### Finding the pressure at which CuS (P4_2/mmc) reaches a target Fermi velocity

We look for the pressure at which CuS (P4_2/mmc) has a Fermi velocity of 6.5 ×10⁵ m/s. A difference of 0.1 ×10⁵ m/s is allowed. The runs use PBE in FLEUR. The available settings are 0, 5, 10 and 20 GPa. Runs at any other setting are not possible.

The first run, at 0 GPa, gives 6.1 ×10⁵ m/s. The first setting lies at the end of the range. Its value is too low. So the search continues on the one side that is left, with 5 GPa. This gives 6.3 ×10⁵ m/s. Fit a straight line to the last two points. It predicts the target at about 10.0 GPa. So we try 10 GPa, which gives 6.5 ×10⁵ m/s. This meets the target. The search is over after three runs.